### Selecting a crystal by Debye temperature from crystals that contain mercury

The question here is which of 11 crystals that contain mercury has a Debye temperature of 172.6 K, within 5.0 K. I calculated the Debye temperature for one candidate at a time with MACE-MPA-0 in MACE.

The mean atomic mass of each candidate is already known and is listed below.

<table>
<tr><th>candidate</th><th>structure</th><th>mean atomic mass (u)</th></tr>
<tr><td>Hg4Te2SeS</td><td>Pmm2</td><td>146.1</td></tr>
<tr><td>ZnHgS2</td><td>P3m1</td><td>82.5</td></tr>
<tr><td>V2HgS4</td><td>spinel</td><td>61.5</td></tr>
<tr><td>Mg2Hg2SeS3</td><td>R3m</td><td>78.1</td></tr>
<tr><td>MgZn2HgTe4</td><td>P-4m2</td><td>108.3</td></tr>
<tr><td>ZnHg3S4</td><td>P6_3mc</td><td>99.4</td></tr>
<tr><td>ZrHgB2O6</td><td>R-3</td><td>40.9</td></tr>
<tr><td>Cs2Y2Hg2SeS5</td><td>Amm2</td><td>90.3</td></tr>
<tr><td>MgHgGe2As4</td><td>I-4</td><td>83.7</td></tr>
<tr><td>Ca2CdHgS4</td><td>P3m1</td><td>65.2</td></tr>
<tr><td>Mg2HgSeS2</td><td>P3m1</td><td>65.4</td></tr>
</table>

Among crystals that contain mercury, a higher mean atomic mass has mostly gone with a lower Debye temperature in earlier results. This guided the choice of candidates. A first calculation for MgHgGe2As4 gave 204.0 K. The value was too high. ZnHg3S4 has a higher mean atomic mass (99.4 u) and gave 185.1 K. From the last two results, a linear estimate pointed to a mean atomic mass of about 109.8 u. Among the remaining candidates, MgZn2HgTe4 was closest, with 108.3 u, and its result was 176.0 K. Its value matches the target of 172.6 K within the tolerance, so this is the crystal I was looking for.